Among 8 crystals of three elements, one with a minimum direct gap of 8.820 eV, within 0.200 eV, was to be found. Candidates were calculated one at a time with G0W0@PBEsol in VASP. Structural relaxation had been carried out beforehand with PBEsol. Below, each candidate is given with its mean atomic mass, which was known in advance.

\begin{tabular}{lr}
\hline
candidate & mean atomic mass (u) \\
\hline
CaClF (P4/nmm) & 32 \\
SiGeO4 (Cmmm) & 27 \\
LiCdP (half-Heusler) & 50 \\
YAlN2 (R-3m) & 36 \\
LiAgF2 (R-3m) & 38 \\
VAlO4 (I4\_1/a) & 24 \\
AlBO3 (R-3c) & 17 \\
CaZnO2 (I4\_1/amd) & 34 \\
\hline
\end{tabular}

The candidates were chosen with the help of earlier results for crystals of three elements, in which a higher mean atomic mass mostly goes together with a smaller minimum direct gap.

For LiCdP, the first candidate, the minimum direct gap came out as 1.189 eV. To bring the result up, VAlO4 was taken next, as its mean atomic mass of 24 u is lower. It gave 3.716 eV. Too low, so the search moved to a lower mean atomic mass, choosing AlBO3 at 17 u. It gave 8.732 eV. With this value the target of 8.820 eV is reached within the tolerance, and this crystal was taken as the answer after three runs.